# Screening of crystals that contain cobalt for a specified net spin moment per atom

The aim was to find, among 12 crystals that contain cobalt, a crystal whose net spin moment per atom equals 0.4 μB to within 0.1 μB. Each candidate was calculated in turn using AM05 in SIESTA. The volume per atom of each candidate, as obtained in earlier calculations, appears in the table below.

| candidate | structure | volume per atom (Å³) |
|---|---|---|
| KCoO4 | I4_1/a | 16.480 |
| Fe4Co3Pd | P4/mmm | 11.523 |
| Co3Au | Cu3Au type | 12.043 |
| Fe2Co | Fmmm | 10.951 |
| Co3Pb2S2 | R-3m | 16.342 |
| Ti2CoCu | P4mm | 13.280 |
| Fe4Co3Ni | P4/mmm | 10.971 |
| CoAu | R-3m | 14.059 |
| CaCoNiSb2 | I-4m2 | 19.757 |
| CaCoNiBi2 | I-4m2 | 22.018 |
| CaCoNiP2 | I-4m2 | 13.690 |
| MnFe4Co3 | P4/mmm | 10.876 |

In previous work on crystals that contain cobalt, crystals with a larger volume per atom were found for the most part to have a smaller net spin moment per atom. This observation informed the order in which candidates were examined. Fe4Co3Pd was calculated first, with a net spin moment per atom of 2.1 μB. To lower the value, a candidate with a larger volume per atom was selected. CaCoNiSb2, with 19.757 Å³, gave 0.1 μB. To raise the value, a candidate with a smaller volume per atom was selected. KCoO4, with 16.480 Å³, gave 0.3 μB. As the value lies within the tolerance, this is the crystal sought, found after three runs.